## Matching a required mean nearest-neighbour distance across crystals that contain iridium

Using LDA in VASP, we calculated the mean nearest-neighbour distance for one candidate at a time in order to find which of 16 crystals that contain iridium reaches 2.7402 Å within 0.0200 Å.

The following table gives the known mean atomic mass of each candidate.

| candidate | mean atomic mass (u) |
|---|---|
| Mn3PtIrMo3 (Pm) | 105.0 |
| TaMnAlIr (F-43m) | 113.8 |
| NiIr2 (Immm) | 147.7 |
| MnIrSi (Pnma) | 91.7 |
| NiIr2Si6 (P-3m1) | 68.0 |
| NiIrSi (half-Heusler) | 93.0 |
| PdIrRuSi6 (P3m1) | 63.1 |
| Ta2CuIr (I4/mmm) | 154.4 |
| CuIr (Cmmm) | 127.9 |
| Al4Ir2Ru2Mo (P3m1) | 87.8 |
| IrMo (WC type) | 144.1 |
| IrRuO4 (I4_1md) | 59.5 |
| NbIrS (Pmn2_1) | 105.7 |
| TaCo2Ir (P4/mmm) | 122.8 |
| InIrBi (half-Heusler) | 172.0 |
| AlCu6Ir (R-3m) | 75.1 |

In previous work on crystals that contain iridium, crystals with a higher mean atomic mass were found for the most part to have a larger mean nearest-neighbour distance. This observation informed the order in which candidates were examined. For the first candidate, NiIrSi, the calculation gave 2.3653 Å. Since the value was too low, NiIr2 was calculated next, its mean atomic mass of 147.7 u being higher. The result was 2.5854 Å. The result lies below the target. The next candidate, InIrBi, has a higher mean atomic mass (172.0 u) and gave 2.7927 Å. Joining the last two results by a straight line gives a mean atomic mass of approximately 165.8 u for the target. The candidate nearest to this, Ta2CuIr (154.4 u), returned 2.7500 Å. This crystal thus satisfies the target of 2.7402 Å and concludes the search.